### Tuning the lattice parameter a of Li2BiSbS4 (Pmma) through the pressure

We searched for the pressure that gave Li2BiSbS4 (Pmma) a lattice parameter a of 5.5722 Å, within 0.0020 Å. The calculations used PBE in VASP. The answer had to come from runs at 0, 0.5, 1 and 1.5 GPa. Those were the only settings allowed.

The first run was at 0 GPa. It gave 5.5892 Å. We had a value that was too high. The physics was clear: pressure usually shortens the lattice parameters. So 0.5 GPa came next. Its result was 5.5719 Å. That fell within the tolerance. No further run was needed.